The question was which biaxial strain in the (11-20) plane brings the minimum direct gap of Si3N4 (P6_3/m) to 6.392 eV, give or take 0.020 eV. I answered it with PBE0@PBE runs in GPAW 26.7.0. Before these runs, the structures were relaxed with a different method, PBEsol. We can only run it at 0, +0.75, +1.5 and +2.25 %.

First I tried 0 %. The result was 6.745 eV. My first run was at an end of the range. The value came out too high. That leaves settings on one side only, so I moved to +1.5 %. It gives 6.532 eV. From the last two runs, a linear estimate gives roughly +2.49 %. So I ran +2.25 %, the nearest setting. That gave 6.402 eV. This lies within the tolerance of the target. The search took three runs.